Here is how I found the pressure at which BaCaHf2O6 (P4/mmm) has a band gap of 5.46 eV, to within 0.01 eV. All runs were done with HSE06@PBE in GPAW 26.7.0. I should add that the structures used here had already been relaxed with PBE. I should add that I can only run the calculations at 0, 3, 6 and 9 GPa and at nothing in between.

The first run, at 0 GPa, gave 5.39 eV. Because the run at the end of the range already gave too low a value, the remaining candidates all lay on one side of it. Of those, 6 GPa was next, and it gave 5.46 eV. Since this lies within the tolerance, the search was complete after two runs.